This memo sets out a search among 14 films that contain strontium for an electron affinity of 1.93 eV within 0.06 eV, calculating one candidate at a time with r2SCAN in GPAW.

For each candidate, the band gap from previous calculations is tabulated below.

```
candidate,crystal structure,film,band gap (eV)
SrGaSiH(11-20),P3m1,6.3 Å,0.15
Sr3As4(010),Fdd2,4.4 Å,1.31
Sr2SeS(110),P4/mmm,15.5 Å,2.84
SrAgAs(11-20),P6_3/mmc,8.9 Å,0.46
Sr3P4(010),Fdd2,8.6 Å,1.25
BaSrTe2(001),–,"13 Å, Ba at the surface",1.99
SrAl2GaAs(11-20),P3m1,8.5 Å,0.31
Sr4CoCuN4(100),C2/m,12.4 Å,0.19
Sr4MgZnN4(100),Cmmm,10.8 Å,0.53
BaSrF4(100),P4/nmm,6.3 Å,5.99
Sr2Au2AsP(11-20),P-6m2,8.8 Å,0.70
SrZrO3(100),Pnma,8.7 Å,4.07
SrWO4(001),I4_1/a,8.9 Å,4.82
SrZrO2(11-20),R3m,5.5 Å,0.17
```

For films that contain strontium, previous results indicate that the electron affinity is mostly smaller where the band gap is larger. The choice of the next candidate follows this trend. We began with Sr4MgZnN4(100), which gives 2.65 eV. Being too high, this points towards a larger band gap. The candidate Sr2SeS(110), with a band gap of 2.84 eV, gives 1.93 eV. The result lies within tolerance of the target of 1.93 eV, so the search closes with this crystal.